Among 9 crystals that contain copper, I looked for one with an effective hole mass of 1.32 mₑ (within 0.04 mₑ), calculating the candidates one after another with PBE in FLEUR. The crystal structures were relaxed beforehand with PBEsol. For each candidate, the minimum direct gap is known from previous calculations and is shown below.

| candidate | structure | minimum direct gap (eV) |
|---|---|---|
| CuAgCl2 | P3m1 | 0.4 |
| NaCdCuTe2 | P-4m2 | 0.4 |
| Li2CuCl3 | P-3m1 | 2.6 |
| CsTiCuN2 | P-4m2 | 1.0 |
| K2CuAsCl6 | Fm-3m | 1.7 |
| AlInCu2O4 | P2/m | 1.2 |
| Cu3AgO2 | R-3m | 0.8 |
| KTiCuN2 | P-4m2 | 1.3 |
| CuAgBr2 | P3m1 | 0.4 |

For crystals that contain copper, earlier results show that the effective hole mass is mostly larger where the minimum direct gap is larger, so the search follows that trend.

The search begins with CuAgCl2, for which the effective hole mass is 0.85 mₑ. Being too low, this calls for a candidate with a minimum direct gap that is larger. CsTiCuN2, at 1.0 eV, gives 1.30 mₑ. This is the crystal we were looking for, so the search stops here.